Crystals that contain zinc: locating a crystal with a prescribed formation energy

We searched 16 crystals that contain zinc for a crystal whose formation energy equals -2.214 eV/atom to within 0.090 eV/atom, calculating one candidate at a time with SevenNet-l3i5 in SevenNet.

The volume per atom of each candidate, known from earlier calculations, is listed below.

```
candidate	structure	volume per atom (Å³)
ZnAlAuO4	R3m	11.742
ZnO	P4_2/mnm	13.002
MgZn2Te3	I-4m2	31.226
ZnGeSeC	I2_12_12_1	17.596
Zn3Ru2	P4_132	14.288
ZnIn2SiO6	R-3	10.839
Mg3ZnS4	Pm-3m	17.650
ZnSnN2	R3m	14.119
ZnIn2SnO6	R-3	12.943
ZnHg5Te3Se3	Cm	32.614
Mg4ZnO5	Immm	9.754
Zn4SeS3	P3m1	21.125
Na2ZnTe2	P2_1/c	30.663
MgZn2HgTe4	I-42m	32.529
Zn2Be2TeSe3	Pmm2	21.947
Cs2Zn3N2O	P6/mmm	29.291
```

Candidates were selected using the trend found earlier for crystals that contain zinc: a larger volume per atom mostly came with a higher formation energy. The initial candidate, ZnAlAuO4, gave a formation energy of -1.331 eV/atom. Since the value exceeded the target, the next candidate had a smaller volume per atom. This was Mg4ZnO5 (9.754 Å³), which gave -2.424 eV/atom. Fitting a straight line to the last two points gave a volume per atom of roughly 10.136 Å³ for the target. The candidate nearest to this, ZnIn2SiO6 (10.839 Å³), gave -1.745 eV/atom. The search ended without a match. From the results obtained and the rule that guided the search, the volume per atom of the wanted crystal was expected to lie between 9.754 Å³ and 10.839 Å³, but none of the untried candidates fell in that range. The closest result was that of Mg4ZnO5, at -2.424 eV/atom.